I wanted the biaxial strain in the (0001) plane at which LuY2ScO6 (P3m1) has a minimum direct gap of 4.10 eV, to within 0.01 eV. To find it, I ran PBE in VASP 6.6.1. Runs are possible at -0.75, 0, +0.75 and +1.5 % and at no other settings.

I started at 0 %, which gives 4.16 eV. The result is too high. I made a second run at +0.75 % to find the direction, and it gives 4.13 eV.

The linear estimate from the last two points is about +1.50 %. I ran the closest available setting, +1.5 %, and got 4.10 eV. That is within the tolerance, so the search ends here.